Films that contain antimony screened for ionisation energy

Which of 16 films that contain antimony has an ionisation energy of 5.695 eV within 0.050 eV? Candidates are calculated one after the other with PBEsol in GPAW 26.7.0.

Values of mean nearest-neighbour distance for each candidate, from earlier calculations, are listed below.

<table>
<tr><th>candidate</th><th>crystal structure</th><th>film</th><th>mean nearest-neighbour distance (Å)</th></tr>
<tr><td>Ge2Sb2Te5(010)</td><td>Cm</td><td>6.0 Å</td><td>2.75</td></tr>
<tr><td>GaSb(10-10)</td><td>–</td><td>11 Å, Sb at the surface</td><td>2.62</td></tr>
<tr><td>BiSb(11-20)</td><td>R3m</td><td>8.9 Å</td><td>2.98</td></tr>
<tr><td>GaBSb2(11-20)</td><td>R3m</td><td>8.0 Å</td><td>2.34</td></tr>
<tr><td>CoSbO4(110)</td><td>Imma</td><td>4.2 Å</td><td>1.86</td></tr>
<tr><td>Ga3In2SbAs4(010)</td><td>Cm</td><td>6.3 Å</td><td>2.51</td></tr>
<tr><td>Al4SbAs2P(010)</td><td>Cm</td><td>4.1 Å</td><td>2.39</td></tr>
<tr><td>TlSn2SbO6(010)</td><td>Amm2</td><td>5.8 Å</td><td>2.01</td></tr>
<tr><td>ScPdSb(110)</td><td>half-Heusler</td><td>4.4 Å</td><td>2.58</td></tr>
<tr><td>AlGa2Sb2As(11-20)</td><td>P3m1</td><td>8.5 Å</td><td>2.55</td></tr>
<tr><td>Al2GaSb2As(100)</td><td>Imm2</td><td>8.5 Å</td><td>2.52</td></tr>
<tr><td>AlGa2Sb3(010)</td><td>Imm2</td><td>13.0 Å</td><td>2.64</td></tr>
<tr><td>In2SbP(11-20)</td><td>R3m</td><td>6.6 Å</td><td>2.60</td></tr>
<tr><td>Al6SbAs2P3(100)</td><td>C2</td><td>18.0 Å</td><td>2.41</td></tr>
<tr><td>Al4GaSb5(100)</td><td>Imm2</td><td>8.7 Å</td><td>2.65</td></tr>
<tr><td>In5Sb2As3(110)</td><td>–</td><td>11 Å, Sb at the surface</td><td>2.64</td></tr>
</table>

The selection uses a trend from earlier results for films that contain antimony: where the mean nearest-neighbour distance is larger, the ionisation energy is mostly lower.

For Al2GaSb2As(100), the first candidate, the calculated ionisation energy is 4.973 eV. The result falls short of the target. The next candidate has a smaller mean nearest-neighbour distance: TlSn2SbO6(010) (2.01 Å), which gives 5.703 eV. This crystal is the one sought, and the search ends.